We sought the biaxial strain in the (001) plane at which the product of resistivity and mean free path of Al2Cu (I4/mcm) reaches 7.95 ×10⁻¹⁶ Ω m² within 0.01 ×10⁻¹⁶ Ω m², using PBEsol calculations in VASP. Calculations are available only at the following settings: 0, +0.8, +1.6 and +2.4 %.

An initial calculation at 0 % yields 7.70 ×10⁻¹⁶ Ω m². The first run used the extreme setting and returned a value that was too low. This left settings on a single side of it, of which +1.6 % was tried next. The result was 7.83 ×10⁻¹⁶ Ω m².

Drawing a straight line through the two most recent runs gives an estimate of about +3.08 %. The nearest setting available is +2.4 %, which yields 7.95 ×10⁻¹⁶ Ω m². At +2.4 %, the result of 7.95 ×10⁻¹⁶ Ω m² lies within the tolerance, and the search ends after three runs.